A screen of crystals of space group R3m for a given Debye temperature

Target: a Debye temperature of 666 K ± 20 K, sought among 11 crystals of space group R3m. Each candidate is a separate PET-OMat-S calculation in UPET.

Each candidate's mean atomic mass, known in advance, is as follows.

```
candidate   mean atomic mass (u)
Al2CuAg2                   66.65
Sc4AlIn2N7                 38.18
Zn4CdS5                    53.42
In5Sb4As                  113.61
AlGa3Sb3P                  79.05
ZnGeN2                     41.51
Be3CdSeS3                  39.32
Cd7Te5Se2                 113.06
TiWMoC2                    70.34
MgCd3HgS5                  72.24
Zr3HfC3N                   62.78
```

For crystals of space group R3m, earlier results link a higher mean atomic mass to a lower Debye temperature in most cases, so candidates were chosen with this in mind.

First candidate: Zr3HfC3N, 627 K. To bring the value up, a candidate with a lower mean atomic mass is needed. Zn4CdS5, whose mean atomic mass is 53.42 u, gives 317 K. The rule of thumb fails for Zn4CdS5: its result is further from the target than before. Mean atomic mass therefore cannot be the only factor, and the search continues. To bring the value up, a candidate with a lower mean atomic mass is needed. Sc4AlIn2N7, whose mean atomic mass is 38.18 u, gives 662 K. This crystal is therefore the one sought, and the search ends here.